Task: find the strain along [110] under uniaxial stress that brings the band gap of PbTe (rock salt) to 1.17 eV. The result may deviate by 0.02 eV. We compute with GLLB-SC in GPAW. The structures used here come from a relaxation with HSE06. The available settings are 0, +1.5, +3 and +4.5 %. No others can be used.

First run: at 0 %, the value is 1.48 eV.

An extreme setting was tried first. The value there is too high. Only one direction is left open. Setting +3 % is run next. It yields 1.18 eV.

This is within the tolerance. The search ends.